The aim of this part is to find the share of In replaced by Ga at which the Young's modulus of InAs (zinc blende) reaches 69.7 GPa, to within 0.7 GPa, using PET-OMAD-S calculations in UPET. Only the settings 0, 25, 50, 75 and 100 % were available for the runs.

Starting at 50 %, the calculation returns 74.7 GPa. Since the value is too high and a single run cannot tell which direction to move in, a second run at 75 % was needed, and it gives 82.5 GPa. From a linear estimate based on the last two runs, the target should be reached at about 34 %. Running at the nearest available setting, 25 %, gives 69.7 GPa. This meets the target of 69.7 GPa within the tolerance, which brought the search to an end.